The search covers 14 crystals of space group P1, with the goal of a minimum direct gap of 0.51 eV within 0.10 eV. One candidate at a time is calculated with PBEsol, run in GPAW.

The table below gives the mean nearest-neighbour distance of each candidate, taken from earlier calculations.

```
candidate    mean nearest-neighbour distance (Å)
TeH2O3                                      1.25
GeSeS                                       2.29
Ti2SiGeN4O2                                 1.76
Ge6Te5S                                     2.71
SiGeSeS3                                    2.18
ZrZnCu2Se3S                                 2.34
SiGeSnO6                                    1.72
GeSnSeS3                                    2.29
Ga2TeSe2                                    2.44
ZrHf2SnO8                                   2.05
SiSeS                                       2.20
ZnCu2SiSe3S                                 2.27
Si3Ge5SnPb                                  2.46
Si2GeSnO8                                   1.69
```

Previous work on crystals of space group P1 indicates that a larger mean nearest-neighbour distance usually accompanies a smaller minimum direct gap. This relation helps decide which candidate to try next.

The first calculation, for ZnCu2SiSe3S, yields a minimum direct gap of 0.84 eV. Since the last result is too high, ZrZnCu2Se3S is chosen next for its larger mean nearest-neighbour distance of 2.34 Å. The calculation gives 1.16 eV. The result for ZrZnCu2Se3S moved away from the target, contrary to the rule of thumb, so the mean nearest-neighbour distance is evidently not all that counts. The search continues. Since the last result is too high, Ga2TeSe2 is chosen next for its larger mean nearest-neighbour distance of 2.44 Å. The calculation gives 1.06 eV. The result lies above the target, so the next choice is Ge6Te5S, with a larger mean nearest-neighbour distance of 2.71 Å. This gives 0.56 eV. This crystal meets the requirement, and the search is complete after four runs.